Locating the biaxial strain in the (010) plane that yields a desired volume per atom for ZnCd2Te3 (Imm2)

We determine the biaxial strain in the (010) plane at which ZnCd2Te3 (Imm2) attains a volume per atom of 31.08 Å³ to within 0.07 Å³, using PBEsol in VASP 6.6.1. Only the settings -3, -2, -1 and 0 % are admissible for the calculations.

Starting from 0 %, the calculation gives 31.99 Å³. -2 % is chosen next because the value is too high and stretching a crystal usually gives it more volume. This run gives 31.29 Å³. Drawing a straight line through the last two results points to about -2.6 %. The run at -3 %, closest to this, gives 30.95 Å³. Neither -3 % nor -2 %, which are neighbours in the set of available settings, reaches the target of 31.08 Å³ within the tolerance, although their results lie on opposite sides of it. -3 % gives the closest value, 30.95 Å³. A linear estimate places the target at roughly -2.6 %.